# Tuning the minimum direct gap of Li2TaNbO6 (R-3) by pressure

The aim is to find the pressure that gives Li2TaNbO6 (R-3) a minimum direct gap of 3.06 eV, to within 0.01 eV. Runs with PBEsol in Quantum ESPRESSO 7.5 settle the question. Runs are available only at the following settings: 0, 2, 4, 6 and 8 GPa.

The first calculation is done at 8 GPa and comes out at 3.12 eV. A first run at the edge of the range gave too high a value. There is nothing further out to try, so the search moves inward to 4 GPa, which yields 3.07 eV. This result is close enough to the target of 3.06 eV, and the search stops after two runs.